# Minimum direct gap across crystals of three elements

I used PBE+U in VASP to find which of 12 crystals of three elements reaches a minimum direct gap of 0.447 eV. The tolerance was 0.080 eV, and each run covered one candidate. Before these calculations, the structures were relaxed with PBEsol. For all candidates, the mean atomic mass is known beforehand:

| candidate | structure | mean atomic mass (u) |
|---|---|---|
| Sn3PbO8 | Cmmm | 57.61 |
| HfSnS4 | P2_1/m | 70.91 |
| ZrHfS4 | P2_1/m | 66.33 |
| BaZrO3 | cubic perovskite | 55.31 |
| ZrTi3O8 | Cmmm | 30.23 |
| Zn2SeS | Pmn2_1 | 60.45 |
| HfTiS4 | P2_1/m | 59.10 |
| W3MoO12 | P4 | 52.47 |
| YIn3O6 | R3 | 52.94 |
| W3MoSe12 | P4 | 99.70 |
| HfSn3O8 | Cm | 55.22 |
| W3MoS12 | P4 | 64.51 |

Earlier results tell us something about crystals of three elements. When the mean atomic mass is higher, the minimum direct gap is mostly smaller. I relied on that.

I started with W3MoS12, which gives 0.899 eV. The value is too high. Next came HfSnS4, with a higher mean atomic mass of 70.91 u. That gives 0.610 eV. The result is above the target. I moved to a crystal with a higher mean atomic mass, W3MoSe12 with 99.70 u. It comes out at 0.397 eV. So this is the crystal that meets 0.447 eV.